A mean nearest-neighbour distance of 2.507 Å, within 0.010 Å, was sought among 13 crystals of space group P3m1 by calculating one candidate at a time with RPBE in the unnamed plane-wave code. For all candidates, the mean atomic mass is known in advance, as listed below.

| candidate | mean atomic mass (u) |
|---|---|
| NbV2BC2 | 38.27 |
| Cd4SeS3 | 78.10 |
| Zn4SeS3 | 54.58 |
| FeNi2Ir3 | 124.98 |
| CdHg2Se3 | 125.08 |
| Ni2AgIr3 | 133.65 |
| CdHg2Te3 | 149.40 |
| CdHg2S3 | 101.63 |
| GaIn2Sb2As | 102.97 |
| Ni2CuIr3 | 126.27 |
| Ni2Ir3Ru | 132.52 |
| CoCuSbP | 68.80 |
| GaAlP2 | 39.66 |

For crystals of space group P3m1, earlier results indicate that the mean nearest-neighbour distance is mostly larger where the mean atomic mass is higher. This was taken into account when the candidates were chosen.

First, CoCuSbP was calculated, yielding a mean nearest-neighbour distance of 2.394 Å. A crystal with a higher mean atomic mass was needed after this low value, and CdHg2S3, at 101.63 u, was calculated, giving 2.618 Å. The two most recent results, joined by a straight line, point to a mean atomic mass of roughly 85.36 u. Cd4SeS3, with 78.10 u, is the nearest remaining candidate, and its calculation gave 2.614 Å. A mean atomic mass between 68.80 u and 78.10 u was indicated for the wanted crystal by the results obtained so far and by the rule that guided the search. No remaining candidate has a mean atomic mass within that range, and the search was concluded with no crystal found after three runs. The closest value among the crystals examined was 2.614 Å, for Cd4SeS3.